### A target band gap among crystals of space group Fmmm that contain sulfur

Calculations with HSE06 in VASP are made, candidate by candidate, to find which of 8 crystals of space group Fmmm that contain sulfur reaches a band gap of 2.2 eV within 0.1 eV. The crystal structures had been relaxed beforehand with r2SCAN.

The table below lists the known mean atomic mass of each candidate.

```
candidate  mean atomic mass (u)
Hg2TeS                   140.21
GaTlTeS                  108.44
Rb2Co3S4                  52.89
Rb2Ni3S4                  52.81
Al2TeS                    53.41
Ga2TeS                    74.78
Rb2Pt3S4                  98.27
GaInTeS                   86.05
```

Among crystals of space group Fmmm that contain sulfur, a higher mean atomic mass has mostly gone with a smaller band gap in earlier results. The choice of candidate is guided by this. For Al2TeS, the first candidate, a band gap of 0.0 eV is obtained. A lower mean atomic mass is sought because the last value is too low. The candidate Rb2Ni3S4 (52.81 u) is taken and gives 2.3 eV. The target is met by Rb2Ni3S4, at 2.3 eV, after two runs.